Which uniaxial strain along z gives ZnS (wurtzite) a band gap of 1.99 eV, to within 0.01 eV? Runs with LDA in the unnamed code settle the question. Only the settings 0, +0.6, +1.2, +1.8, +2.4 and +3 % are available for runs.

A first calculation at 0 % gives 2.19 eV. The first value is too high, and the setting behind it already lies at the edge of the range. The remaining candidates all lie on one side, and +1.8 % comes next. It yields 2.05 eV.

From a linear estimate, the target lies at about +2.57 %. You run the nearest setting, +2.4 %, which gives 2.00 eV. This lies within the tolerance, so the search stops.